# Target mean nearest-neighbour distance of VGe2Sb (P3m1) and the pressure that yields it

Using VASP with r2SCAN+D3(BJ), we locate the pressure at which VGe2Sb (P3m1) reaches a mean nearest-neighbour distance of 2.5528 Å to within 0.0009 Å. The available settings are limited to 0, 2, 4 and 6 GPa.

We start at 0 GPa and obtain 2.5604 Å. We know that pressure usually brings the atoms closer together. As the present value is too high, the search continues with 4 GPa and obtains 2.5480 Å. A linear estimate from the last two runs places the target near 2.5 GPa. We run the closest available setting, 2 GPa, and obtain 2.5523 Å. This meets the target: at 2 GPa, the value is 2.5523 Å, after three runs in total.